Finding the biaxial strain in its plane that gives LaLuTe6 (single layer) a chosen film height

For LaLuTe6 (single layer), I searched for the biaxial strain in its plane that gives a film height of 9.40 Å within 0.02 Å, using calculations with PBE in SIESTA 5.4.2. The settings available to me were -2.4, -1.2, 0, +1.2 and +2.4 %, and no others.

My first run, at 0 %, gave 9.33 Å. Since the result was too low and a single run did not show the direction, I ran a second calculation at +1.2 %, which gave 9.26 Å.

Using the last two runs for a linear estimate, I expected the target at roughly -1.2 %. At -1.2 %, the closest setting I had, the result was 9.41 Å. Since this lies within the tolerance, I took it as the final result and stopped.